The search concerns which of 15 crystals of three elements has a band gap of 0.50 eV to within 0.10 eV. Candidates are evaluated one by one using PBEsol+D3(BJ) in GPAW 26.7.0. The geometries used here were obtained from an earlier relaxation with PBEsol.

Known values of the mean atomic mass are given for all candidates in the following table.

| candidate | structure | mean atomic mass (u) |
|---|---|---|
| Ga5Sb3N2 | C2 | 74.19 |
| ZnSiP2 | I-42d | 38.85 |
| GaInN2 | R-3m | 53.14 |
| MgZnTe2 | P3m1 | 86.22 |
| BaGeO3 | cubic perovskite | 51.59 |
| NaNO2 | Imm2 | 17.25 |
| MgZn3F8 | Immm | 31.04 |
| InAuSe2 | R-3m | 117.43 |
| In2HgSe4 | I-4 | 106.59 |
| HgSO4 | Pmn2_1 | 49.44 |
| In2TeC | R3m | 92.31 |
| AlGa2N3 | Cc | 34.74 |
| LiInTe2 | P3m1 | 94.24 |
| Ga3AlN4 | Cm | 36.52 |
| NaLiS2 | P6_3/mmc | 23.51 |

Earlier results for crystals of three elements show that a higher mean atomic mass mostly goes with a smaller band gap, and this trend is used to guide the choice of candidates.

For Ga3AlN4, chosen as the starting candidate, the band gap is found to be 2.49 eV.

The result lies above the target, and the next candidate is therefore MgZnTe2, whose mean atomic mass is higher at 86.22 u. A value of 1.27 eV is obtained.

The value exceeds the target, so a candidate with a higher mean atomic mass is chosen. For In2HgSe4 (106.59 u), 0.53 eV is obtained.

This crystal is therefore the one sought, and the search was ended after three runs.